### Selecting from crystals that contain antimony a crystal of given estimated Vickers hardness

The question here is which of 11 crystals that contain antimony has an estimated Vickers hardness of 5.7 GPa, within 0.1 GPa. The estimated Vickers hardness is calculated with PET-MAD-S 1.6+D3(BJ) in UPET, for one candidate at a time. As a starting point, the following table lists the bulk modulus for each candidate, as known from earlier calculations.

| candidate | structure | bulk modulus (GPa) |
|---|---|---|
| In4SbAs3 | Amm2 | 53 |
| Al3Ga3Sb3AsP2 | P31m | 65 |
| AlGa3In4Sb8 | I-4m2 | 47 |
| GaInSb2 | P3m1 | 46 |
| Al4SbAs3 | Amm2 | 64 |
| Ga3In3Sb2As4 | Cm | 56 |
| Al5SbAs3P | R3m | 68 |
| Al2In2SbP3 | Amm2 | 66 |
| Ga4SbAs3 | Amm2 | 62 |
| AlGaIn6Sb6P2 | Imm2 | 50 |
| Ga5SbAs2P2 | R3m | 67 |

For crystals that contain antimony, earlier results suggest a simple guide: a higher bulk modulus usually comes with a higher estimated Vickers hardness. The choice of candidates follows this rule.

For the first candidate, In4SbAs3, the estimated Vickers hardness is found to be 3.3 GPa.

As the last result is too low, we move to Al5SbAs3P, whose bulk modulus is higher at 68 GPa, and obtain 5.7 GPa.

The value lies within the tolerance, so this is the crystal the search was meant to find.